## Tuning the density of Ga3B2SbAs3N3 (P31m) by pressure

To find the pressure that gives Ga3B2SbAs3N3 (P31m) a density of 6.082 g/cm³ (within 0.010 g/cm³), we ran a series of PBEsol calculations in VASP 6.6.1. Keep in mind that the calculations are available at 0, 1.5, 3 and 4.5 GPa and at no other settings.

Starting at 3 GPa, we obtain 5.999 g/cm³. The current value is too low, and pressure raises the density. This points to 4.5 GPa as the next setting. The run gives 6.075 g/cm³. That meets the target within the tolerance, which ends the search after two runs.